Looking for a maximum zone-centre phonon frequency without LO shift of 1101 cm⁻¹ within 20 cm⁻¹ among 11 crystals that contain aluminium, calculating one candidate at a time with r2SCAN in the unnamed plane-wave code. Here is the mean atomic mass for every candidate, known before the search:

```
candidate   structure  mean atomic mass (u)
InAlN2           C2/m                  42.5
AlIn2B3N6        P31m                  31.1
TiAl2Ru3        P-3m1                  67.5
Al2GaInSb4       Pmm2                  90.7
TaAl2Ni       Heusler                  73.4
Cs2AlAgCl6      Fm-3m                  61.3
Al6Sb3As2P       P3m1                  59.0
AlGa2InO6          R3                  37.7
ScAlGa2N4       P-42m                  33.4
Al3GaIn2P6       P3m1                  47.2
SrAl2Ga2        P-3m1                  56.2
```

Among crystals that contain aluminium, a higher mean atomic mass mostly goes with a lower maximum zone-centre phonon frequency without LO shift in earlier results. We use that to guide the choice. Al3GaIn2P6 goes first and gives 461 cm⁻¹. Below target. Next is AlIn2B3N6, with a lower mean atomic mass (31.1 u). Result: 1105 cm⁻¹. That matches 1101 cm⁻¹ within the tolerance, so this is our crystal.